The task is to find, among 15 crystals of four elements, one whose volume per atom is 11.599 Å³ within 0.500 Å³. The volume per atom comes from PBEsol calculations in VASP, run for one candidate at a time. Every candidate has a known mean atomic mass, shown in the following table.

| candidate | mean atomic mass (u) |
|---|---|
| ZnCdHgTe3 (Imm2) | 126.9 |
| Ca4TaFeO8 (Cmmm) | 37.5 |
| HfTiNb2O8 (Cmm2) | 45.0 |
| YTaGe2O6 (P4/mmm) | 51.1 |
| Ga5InAs2P4 (P1) | 61.4 |
| Zn3GaNi3Sb (Amm2) | 70.5 |
| Ti2MnCrO6 (R3) | 29.9 |
| La2ScAlO6 (P4/mbm) | 44.6 |
| ZrCoRuSi2 (I-4m2) | 61.5 |
| SrSc2FeO6 (R-3) | 32.9 |
| Li2TaCo3O8 (R-3m) | 35.7 |
| ZrTiPb2O6 (P4mm) | 64.9 |
| SrHg2CO (P3m1) | 103.4 |
| Sr2HgPdO4 (P4/mmm) | 68.3 |
| LiMg2In2Ni3 (P-4m2) | 57.7 |

In earlier results for crystals of four elements, the mean atomic mass and the volume per atom mostly rise together. A higher mean atomic mass therefore points to a larger volume per atom, and that guides the choice.

The search begins with Li2TaCo3O8, which gives 9.520 Å³.

That is too low, so the next pick has a higher mean atomic mass: HfTiNb2O8, with 45.0 u. It gives 11.575 Å³.

With this result inside the tolerance, the search is complete after two runs.